Looking among crystals of space group R3m that contain selenium for a given formation energy

The target is a formation energy of −1.02 eV/atom, within 0.02 eV/atom, and the candidates are 11 crystals of space group R3m that contain selenium. Calculations with r2SCAN+D3(BJ) in the unnamed plane-wave code are run for one of them at a time. Each candidate's mean atomic mass is known in advance. Here they are.

```
candidate     mean atomic mass (u)
GaBiTeSe2                      113
In4TeSeC2                       86
CdHg4Te4Se                     150
ZnSnSe2                         86
ScGaTeSe2                       80
GaInSe2                         86
ZnCd3Te3Se                     108
Zn2Hg2TeSe2S                   106
BeHg4Te4Se                     140
GaInTeSe2                       94
In2TeSe                        109
```

Earlier results for crystals of space group R3m that contain selenium show that those with a higher mean atomic mass mostly have a higher formation energy, and this guides the choice.

The search begins with CdHg4Te4Se, whose formation energy turns out to be −0.24 eV/atom. Since the value is too high, we pick a candidate with a lower mean atomic mass. That is GaInTeSe2, at 94 u, which yields −0.44 eV/atom. Too high. The next candidate, ScGaTeSe2, has a lower mean atomic mass of 80 u and gives −1.01 eV/atom. This is the crystal we were looking for, and the search ends here.